The search covers 10 crystals that contain sodium. The target is an effective electron mass of 0.115 mₑ with a tolerance of 0.010 mₑ, and each candidate is calculated singly with PBEsol in SIESTA.

The band gap of every candidate is known from earlier calculations. The following table collects these values.

```
candidate      structure  band gap (eV)
Na2CdSnS4          I-42m            1.9
NaLaZr2O6         P4/mmm            3.0
KNaI2               R-3m            3.8
Na3LiAgBr2Cl3       Imm2            2.8
Na2HCl              R-3m            3.9
NaLi2Bi          Heusler            0.4
K2NaGaAs2           Ibam            0.9
NaAgB2S4            I422            1.5
NaHF2               R-3m            6.9
Na3I2Cl             C2/c            3.7
```

Among crystals that contain sodium, the band gap and the effective electron mass mostly rise together, according to earlier results. The search uses this relation.

The search starts with NaHF2, which gives 0.621 mₑ. Too high a value calls for a smaller band gap. The candidate K2NaGaAs2, with 0.9 eV, is calculated next and gives 0.120 mₑ. This crystal is therefore the one sought, and the search ends.